The search described here concerns the biaxial strain in the (001) plane at which the minimum direct gap of Y2Si2O7 (P2_1/c) attains 5.114 eV, allowing a deviation of 0.004 eV. It relies on calculations with PBEsol, run in Quantum ESPRESSO. Calculations can be performed only at the following settings: -2.25, -1.5, -0.75 and 0 %.

A first calculation is carried out at -0.75 % and returns 5.065 eV. The value falls short of the target, but one run gives no indication of the direction to take. A second run at -1.5 % gives 5.093 eV. A straight line through the last two runs reaches the target at about -2.06 %. The nearest available setting is -2.25 %, which gives 5.113 eV. The target is thereby reached within the tolerance, and the search closes after three runs.

The table that follows lists each run in the order in which it was made.

```
strain (%),minimum direct gap (eV)
-0.75,5.065
-1.5,5.093
-2.25,5.113
```